Finding the share of As replaced by P that gives Al2SbAs (Pmm2) the wanted lattice parameter a

Goal: find the share of As replaced by P at which Al2SbAs (Pmm2) has a lattice parameter a of 4.14 Å, give or take 0.01 Å. Method: PBEsol in VASP. For this check, the available settings are 0, 33.3, 66.7 and 100 %, so the answer has to come from one of those.

First run at 100 %: 4.11 Å.

The value from the first run is too low, and that run used the end setting of the range. So the only settings worth trying are on the opposite side. With 33.3 % the result is 4.16 Å.

Drawing a straight line through the last two results puts the target near 60 %. I ran the nearest setting, 66.7 %, and got 4.14 Å.

Good enough. The search ends here, after three runs in total.